For CdS (rock salt), the thickness of a film with (110) faces is varied until the work function equals 4.85 eV within 0.01 eV. Each run uses PBE in GPAW 26.7.0. The geometries had been relaxed with PBEsol before the present calculations. The settings at which a run can be performed are 5.7, 9.5, 13.4 and 17.2 Å, and no intermediate values are available.

At 9.5 Å, the first calculation yields 4.95 eV. Too high. A second run at 5.7 Å is needed to see which way the value moves. It gives 4.85 eV. With this result inside the tolerance of the target, the search is complete.